Calculations with PBEsol, run in VASP 6.6.1, are used to find the strain along [0001] under uniaxial stress at which Hf2NbN3 (P-3m1) has a mean nearest-neighbour distance of 2.2147 Å to within 0.0008 Å. No settings other than 0, +1.5, +3 and +4.5 % are available for calculation.

The first run, at 0 %, gives 2.2130 Å. Current value: too low. As stretching a crystal usually moves its atoms apart, the search turns to +3 %, which returns 2.2220 Å. The results at 0 % and +3 % lie either side of the target, so +1.5 % comes next. It returns 2.2172 Å. No setting meets the target. 0 % and +1.5 % are neighbours, and 2.2147 Å lies between their results, but neither is within the tolerance. The closest is 0 %, at 2.2130 Å. A straight line between the two reaches 2.2147 Å at about +0.6 %.